Here the aim is to find, among 11 crystals that contain oxygen, one with a band gap of 1.4 eV, within 0.2 eV. The calculations use revPBE+D3(BJ) in CP2K and cover one candidate at a time. The structures used here come from an earlier relaxation with PBEsol. The candidates and their known values of mean atomic mass are shown below.

| candidate | structure | mean atomic mass (u) |
|---|---|---|
| MgO | wurtzite | 20.2 |
| Al2O3 | C2/m | 20.4 |
| MgSiO3 | C2/m | 20.1 |
| AlGaCu2O4 | P-3m1 | 36.0 |
| Sr2SeSO6 | P-1 | 38.2 |
| ZnCdGeO4 | Imma | 44.9 |
| Ba8As4H2O | I4/mmm | 94.4 |
| GeTe2O6 | P2_1/c | 47.1 |
| Na2Cu2TeO6 | C2/m | 36.1 |
| BPO4 | P1 | 17.6 |
| CdCu3O4 | Pm | 45.9 |

For crystals that contain oxygen, a higher mean atomic mass mostly goes with a smaller band gap. The search uses this as a guide.

CdCu3O4 is the first candidate. Its band gap is 0.0 eV.

Since this is too low, AlGaCu2O4 is chosen next. Its mean atomic mass, 36.0 u, is lower. It gives 1.3 eV.

This crystal is the one sought. The search took two runs.